A search for a target density of GaIn3SbAs3 (Pm) by adjusting the biaxial strain in the (001) plane

The aim is to find the biaxial strain in the (001) plane at which the density of GaIn3SbAs3 (Pm) reaches 5.49 g/cm³, within 0.01 g/cm³. Calculations with PBE in GPAW 26.7.0 are used to answer this. At settings other than -2.25, -1.5, -0.75 and 0 %, no runs could be done.

The search begins at -0.75 %, and the result there is 5.39 g/cm³.

Up to this point the value was too low. It is known that stretching a crystal usually lowers its density, so the search moved to -2.25 % and obtained 5.50 g/cm³.

This meets the target within the tolerance, which ended the search.